### A target effective hole mass among crystals that contain zinc

Among 11 crystals that contain zinc, we look for one with an effective hole mass of 0.14 mₑ, to within 0.02 mₑ. Each candidate is calculated in turn, with WC in SIESTA. Earlier calculations give us the band gap of every candidate, listed below.

```
candidate     structure  band gap (eV)
ZnCdGe2O6            R3          1.746
MgZn2SeS2         I-4m2          2.035
ScZnInO4            R3m          1.828
Zn8Se3S5           P3m1          1.563
MgZn2CdTe3Se         Pm          1.015
Mg2ZnCdSe4        P-42m          1.639
Zn3CdSeS3           R3m          1.612
MgZn2CdSe4        P-42m          1.334
ZnCd4Te4Se          R3m          0.470
Zn6Te3Se2S         P31m          0.621
Mg3ZnSe4           P3m1          2.001
```

The choice is guided by earlier results for crystals that contain zinc, in which those with a larger band gap mostly have a larger effective hole mass.

The first candidate is Zn8Se3S5, and its effective hole mass comes out as 0.41 mₑ. Since the result is above the target, we pick MgZn2CdTe3Se, with a smaller band gap of 1.015 eV. Result: 0.48 mₑ. MgZn2CdTe3Se does not follow the rule of thumb, as its result lies further from the target. So the band gap alone does not settle it, and we continue. Since the result is above the target, we pick Zn6Te3Se2S, with a smaller band gap of 0.621 eV. Result: 0.25 mₑ. The value is too high. Going to a smaller band gap, the next candidate is ZnCd4Te4Se at 0.470 eV, giving 0.15 mₑ. This is the crystal we were looking for, found after four runs.